### Finding a crystal with the wanted minimum direct gap among crystals of space group R-3c

Which of 10 crystals of space group R-3c has a minimum direct gap of 1.435 eV, within 0.200 eV? We calculate the minimum direct gap one candidate at a time with r2SCAN in GPAW. Previous calculations supply the mean nearest-neighbour distance for all candidates. We list them here.

| candidate | mean nearest-neighbour distance (Å) |
|---|---|
| InBr3 | 2.7091 |
| CaGeO3 | 1.8405 |
| Rh2S3 | 2.3540 |
| LiNbO3 | 1.9802 |
| MgSiO3 | 1.6894 |
| InCl3 | 2.5399 |
| ZnCO3 | 1.4500 |
| AgNO3 | 1.4953 |
| InF3 | 2.0778 |
| AlF3 | 1.8107 |

Among crystals of space group R-3c, a larger mean nearest-neighbour distance mostly goes with a smaller minimum direct gap, according to earlier results. This guides which candidate we try.

We start with ZnCO3, which gives 5.303 eV. Since the value is too high, we try InF3, which has a larger mean nearest-neighbour distance (2.0778 Å). It gives 5.114 eV. Too high, so we pick InCl3, with a larger mean nearest-neighbour distance of 2.5399 Å, and get 2.639 eV. This is too high, so we move to a crystal with a larger mean nearest-neighbour distance: InBr3, with 2.7091 Å. It gives 1.547 eV. This is the crystal we look for, and no further candidates are needed.